**Selecting from crystals that contain zirconium by mean nearest-neighbour distance**

Among 8 crystals that contain zirconium, we look for one with a mean nearest-neighbour distance of 2.3113 Å, within 0.0200 Å. The mean nearest-neighbour distance is calculated with PBEsol using the unnamed code, for one candidate after another.

For each candidate we already know the mean atomic mass, as the following table shows.

\begin{tabular}{lrr}
\hline
candidate & structure & mean atomic mass (u) \\
\hline
ZrSi2Ge3 & I-4m2 & 60.9 \\
Zr4Si3Ge5 & Cm & 67.7 \\
ZrHfTa2Si2 & Fmm2 & 114.6 \\
ZrSn2N4 & Pm & 55.0 \\
Zr3C2N & P-3m1 & 52.0 \\
ZrTi3N4 & Cmmm & 36.4 \\
Zr2RuN3 & P-3m1 & 54.3 \\
ZrTi3Si4Ge4 & C222 & 53.1 \\
\hline
\end{tabular}

For crystals that contain zirconium, a higher mean atomic mass has mostly gone together with a larger mean nearest-neighbour distance in earlier results. We use this to decide which candidate to try.

1. We begin with ZrHfTa2Si2. Its mean nearest-neighbour distance comes out as 2.6505 Å.
2. This is too high, so a crystal with a lower mean atomic mass comes next: Zr4Si3Ge5, with 67.7 u. It gives 2.6273 Å.
3. Too high. ZrTi3N4, with a lower mean atomic mass of 36.4 u, comes next. It yields 2.1247 Å.
4. A linear estimate from the two most recent results suggests a mean atomic mass of roughly 48.0 u. The closest candidate left is Zr3C2N, at 52.0 u, which yields 2.3003 Å.

Zr3C2N meets the target with 2.3003 Å. The search took four runs.